This experiment determines, with WC in GPAW, the pressure at which Zn3HgS4 (Pm) has a band gap within 0.009 eV of 1.181 eV. The structures used here come from an earlier relaxation carried out with PBEsol. No setting other than 0, 1.5, 3, 4.5 and 6 GPa can be used in the runs.

First setting: 0 GPa. Result: 1.086 eV.

Since the result at the extreme setting was already too low, the search continues on the one remaining side with 1.5 GPa, which gives 1.137 eV.

The last two runs, joined by a straight line, place the target at about 2.8 GPa. At 3 GPa, the nearest setting available, the result is 1.185 eV.

This meets the target of 1.181 eV within the tolerance, and the search stops here.

The following table lists the runs in full, in the order in which they were done.

| pressure (GPa) | band gap (eV) |
|---|---|
| 0 | 1.086 |
| 1.5 | 1.137 |
| 3 | 1.185 |